**Adjusting pressure to reach a set density of states near the Fermi level for Ti (hcp)**

Objective: a density of states near the Fermi level of 0.812 states/eV per atom ± 0.004 states/eV per atom for Ti (hcp), reached by adjusting the pressure. Method: r2SCAN, run in GPAW 26.7.0. Runs can only be made at the following settings: 0, 4, 8, 12 and 16 GPa.

Run 1 at 0 GPa: 0.897 states/eV per atom. Setting 4 GPa was chosen next. The first run, at the end of the available range, had given a value above the target, which leaves only settings on one side. The run with 4 GPa gives 0.869 states/eV per atom.

By a linear estimate the target lies at about 12.1 GPa. The nearest setting, 12 GPa, is run next and gives 0.827 states/eV per atom. A straight line through the last two runs reaches the target at about 14.9 GPa. The nearest available setting, 16 GPa, gives 0.810 states/eV per atom. The search ends at 16 GPa, where the value is 0.810 states/eV per atom. Four runs were needed.